Among 15 crystals that contain nitrogen, which one reaches an effective hole mass of 0.700 mₑ within 0.100 mₑ? HSE06 calculations in the unnamed code test one candidate at a time. The table gives the band gap of the candidates, known from earlier calculations.

| candidate | band gap (eV) |
|---|---|
| AlGa4P4N (R3m) | 0.918 |
| TiGeN2O (Cc) | 3.994 |
| ZnWN2 (P6_3/mmc) | 0.913 |
| Lu2TaN3O (Immm) | 1.212 |
| SbNO (I2_12_12_1) | 2.598 |
| Mg3ZnC4N8 (R-3m) | 3.905 |
| Sc4GaN5 (R-3m) | 1.374 |
| Cu4SeC4S3N4 (R3m) | 3.404 |
| Al4GaN5 (R-3m) | 4.758 |
| TiGe3N4O2 (P1) | 4.433 |
| Ca3MgC4N8 (R-3m) | 4.798 |
| MgZrN2 (P3m1) | 3.330 |
| La2TaN3O (Immm) | 1.263 |
| CaHfN2 (I4_1/amd) | 1.077 |
| Hf2CN4 (P-3m1) | 3.532 |

Earlier results for crystals that contain nitrogen show that those with a larger band gap mostly have a larger effective hole mass. This guides the choice among the candidates. For the first candidate, Hf2CN4, the effective hole mass comes out as 1.288 mₑ. This is too high, so the next candidate has a smaller band gap: SbNO, at 2.598 eV. It gives 3.642 mₑ. For SbNO, the result moved the wrong way. The band gap is therefore not the only guide. Since the value lies above the target, ZnWN2 is chosen next for its smaller band gap of 0.913 eV. It yields 0.560 mₑ. The last two results, joined by a straight line, call for a band gap near 0.990 eV. Among those left, AlGa4P4N (0.918 eV) is closest. It gives 0.271 mₑ. Against the rule of thumb, AlGa4P4N moved the result away from the target. The band gap alone does not decide the outcome. To raise the result, a crystal with a larger band gap is taken: Sc4GaN5 (1.374 eV). Its result is 0.639 mₑ. Its result meets the target of 0.700 mₑ within the tolerance, and the search among the crystals ends.